Selecting a crystal by minimum optical phonon frequency among crystals of two elements

Here, 12 crystals of two elements are candidates, and the task is to find one whose minimum optical phonon frequency is 33.0 cm⁻¹, within 7.0 cm⁻¹. Minimum optical phonon frequency is calculated for each in turn with PET-OMat-S in UPET.

Each candidate's volume per atom, known from earlier calculations, is given in the following table.

| candidate | structure | volume per atom (Å³) |
|---|---|---|
| TaAg5 | C2/m | 17.7 |
| Cu3Ru | P4/mmm | 12.4 |
| NbAl3 | Cmmm | 16.6 |
| FeNi2 | P2/m | 11.1 |
| CrB2 | P6/mmm | 7.6 |
| NaHg2 | P6/mmm | 26.2 |
| TiTa2 | P-3m1 | 17.9 |
| NiCu | P4/mmm | 11.2 |
| Ir2P | antifluorite | 14.6 |
| ZnAl2 | CdI2 type | 16.1 |
| Au3Sb | P-6m2 | 20.3 |
| MoP | NiAs type | 14.5 |

Guiding the choice here is a trend from earlier results for crystals of two elements, in which a larger volume per atom mostly comes with a lower minimum optical phonon frequency.

The search begins with TaAg5, which gives 58.3 cm⁻¹.

Too high. Next comes TiTa2, whose volume per atom is larger at 17.9 Å³, and it gives 82.0 cm⁻¹.

The result for TiTa2 moved away from the target, against the rule of thumb, so volume per atom is not all that counts. The search goes on. Au3Sb follows, as its volume per atom of 20.3 Å³ is larger and the last result was too high. The result is 34.2 cm⁻¹.

This is within the tolerance of the target, so this crystal is the one sought.